### Selecting from crystals that contain zirconium by their formation energy

We look for a formation energy of -2.5866 eV/atom, to within 0.1000 eV/atom, among 15 crystals that contain zirconium, calculating the candidates one by one with PBEsol in VASP. Earlier calculations provide the mean nearest-neighbour distance of every candidate. We collect them in the following table.

| candidate | mean nearest-neighbour distance (Å) |
|---|---|
| CsZrCuN2 (P-4m2) | 2.3124 |
| ZrAg5Sn2 (Pmm2) | 2.9087 |
| Zr3Ti2N5 (I4/mmm) | 2.1750 |
| ZrSiSe (P4/nmm) | 2.6761 |
| ZrHf2Ti2N5 (R3m) | 2.1844 |
| BaSrZr2O6 (Imm2) | 2.1946 |
| ZrAs (R3m) | 2.6801 |
| ZrHf2GeSe8 (R3m) | 2.6741 |
| Zr3Hf4Al (P-6m2) | 3.0560 |
| ZrHfSiSnO8 (Pmmm) | 1.9640 |
| ZrHfSe4 (P4/mmm) | 2.8044 |
| Zr2HfPb3O9 (Pm) | 2.0961 |
| ZrZn2Cu3 (P-3m1) | 2.5172 |
| Zr2HfTaO8 (P-4m2) | 2.0658 |
| ZrNbSn2O6 (P4/mmm) | 2.1884 |

To choose the next candidate, we rely on a trend seen in earlier results for crystals that contain zirconium: a larger mean nearest-neighbour distance mostly comes with a higher formation energy.

1. For the first candidate, ZrNbSn2O6, the calculation gives -2.2027 eV/atom.
2. That is too high, so next comes a crystal with a smaller mean nearest-neighbour distance: Zr2HfTaO8, whose mean nearest-neighbour distance is 2.0658 Å. It gives -3.2821 eV/atom.
3. The straight line through the last two results meets the target at a mean nearest-neighbour distance of about 2.1448 Å, so Zr3Ti2N5, with 2.1750 Å, comes next. It gives -1.8950 eV/atom.
4. Going by a linear estimate through the last two results, the target lies at a mean nearest-neighbour distance near 2.1206 Å. Among the remaining crystals, Zr2HfPb3O9 is closest with 2.0961 Å, and it gives -2.5976 eV/atom.

This is the crystal we were looking for, and the search ends here.